We look for the biaxial strain in the (0001) plane that gives AlN (wurtzite) an electronic permittivity of 4.615, within 0.008. Each run is a PBEsol calculation in VASP. Runs were possible at a fixed set of settings only. These were 0, +1.2, +2.4 and +3.6 %.

We start at 0 %. The result is 4.563. The search began at an extreme setting. The result came out too low. Only settings on one side can raise it, so +2.4 % is next. The new value is 4.634.

A linear estimate puts the target at roughly +1.8 %. We try +1.2 %, the nearest setting, and get 4.595. Between +1.2 % and +2.4 % there are no other settings to try. Their results fall on either side of 4.615, but neither is close enough. The nearer one is +2.4 %, which gives 4.634. A straight line between the two results crosses the target at about +1.8 %.